The aim is to identify, among 10 crystals of three elements, one with a transverse speed of sound of 2.588 km/s (within 0.030 km/s), calculating candidates one after another with EAM in LAMMPS. Below, the candidates are listed together with their mean atomic mass, which is known beforehand.

\begin{tabular}{lrr}
\hline
candidate & structure & mean atomic mass (u) \\
\hline
FeAuPt2 & P4/mmm & 160.74 \\
TiPt4Mo & F-43m & 154.02 \\
Co5CuPt2 & P3m1 & 93.55 \\
TiCo2Ag & P-6m2 & 68.40 \\
Ta3AlCo8 & C2/m & 86.77 \\
FeNiPt2 & P3m1 & 126.17 \\
FeCo2Ni & R-3m & 58.10 \\
FeCoPd & P3m1 & 73.73 \\
Ti3TaW4 & Cmmm & 132.49 \\
TiTaMo6 & P4/mmm & 100.56 \\
\hline
\end{tabular}

Earlier results for crystals of three elements show that those with a higher mean atomic mass mostly have a lower transverse speed of sound. This trend guided the choice of candidates. To begin, Co5CuPt2 is taken, giving a transverse speed of sound of 1.999 km/s. Since the value is below the target, the next choice is FeCo2Ni, whose mean atomic mass is lower at 58.10 u. The result is 2.569 km/s. This crystal is therefore the one sought, and the search ends here.